Aim: to find the biaxial strain in the (001) plane at which the volume per atom of BaCaTi2O6 (Fm-3m) reaches 11.856 Å³, within 0.040 Å³. Method: PET-OMat-S+D3(BJ) calculations in UPET. The protocol allows calculations at -2.4, -1.2, 0, +1.2 and +2.4 % and at no intermediate or further settings.

Run 1, at 0 %, gives 12.225 Å³. At this stage the result is too high, and stretching a crystal usually gives it more volume. Setting −2.4 % is therefore run next. It gives 11.840 Å³. That lies within the tolerance, and no further runs are needed. By interpolation between the runs, the setting for exactly 11.856 Å³ is about −2.30 %.